**Search among films that contain silicon for a target ionisation energy**

This search runs through 13 films that contain silicon one at a time, calculating the ionisation energy with LDA in VASP, until one gives 5.4 eV within 0.1 eV. The geometries had been relaxed with PBEsol before the present calculations.

From earlier calculations, the band gap is known for each candidate. The values are:

| candidate | crystal structure | film | band gap (eV) |
|---|---|---|---|
| CaMgSi(001) | Pnma | 8.2 Å | 0.2 |
| HfSiC2(11-20) | R3m | 9.8 Å | 0.8 |
| Th5Si5Se4O16(110) | – | 13 Å, Se at the surface | 1.5 |
| SiGeN2O(100) | P2_1 | 19.2 Å | 2.9 |
| Si3Ge2(001) | C2/m | 5.3 Å, H-capped | 2.1 |
| SiO2(110) | C222_1 | 4.4 Å | 5.4 |
| SnGeSiC(11-20) | P3m1 | 7.4 Å | 0.2 |
| ZnSiCS(11-20) | R3m | 9.9 Å | 1.0 |
| Si2GeN4(010) | P2_1/m | 7.4 Å | 1.0 |
| CsRbSiI5Br(010) | Imm2 | 15.9 Å | 0.2 |
| MgSiN2(11-20) | P3m1 | 10.8 Å | 1.7 |
| SiGe3(10-11) | R-3m | 6.8 Å, H-capped | 1.2 |
| HfSiO4(010) | Cmmm | 9.8 Å | 0.9 |

For films that contain silicon, earlier results link a larger band gap to a higher ionisation energy in most cases. Candidates are chosen with this in mind.

The calculation for CaMgSi(001) comes first and yields 2.9 eV. The value is too low. The candidate SiGeN2O(100) has a larger band gap, 2.9 eV, and its result is 7.1 eV. The last two results define a straight line that reaches the target at a band gap of about 1.8 eV. The next candidate, MgSiN2(11-20) (1.7 eV), gives 4.8 eV. A straight line through the last two results puts the target at a band gap of about 2.0 eV. Of the remaining candidates, Si3Ge2(001) comes nearest (2.1 eV) and gives 5.4 eV. The search ends with this crystal.